**The minimum direct gap of Sb2Te3 (Pnma) as a function of strain along [001] under uniaxial stress, and where it meets the target**

We want to find the strain along [001] under uniaxial stress at which Sb2Te3 (Pnma) has a minimum direct gap of 0.371 eV, within 0.008 eV. The runs are done with PBE+D3(BJ), using VASP. The calculations are limited to a fixed set of settings, namely -2.4, -1.2, 0, +1.2 and +2.4 %, and no values in between are available.

Starting at -2.4 %, we find 0.293 eV. The first run used a setting at one end of the available range, and its value came out too low. Only settings on one side remain, so the next run uses -1.2 %. It gives 0.371 eV. That meets the tolerance, and we can stop after two runs.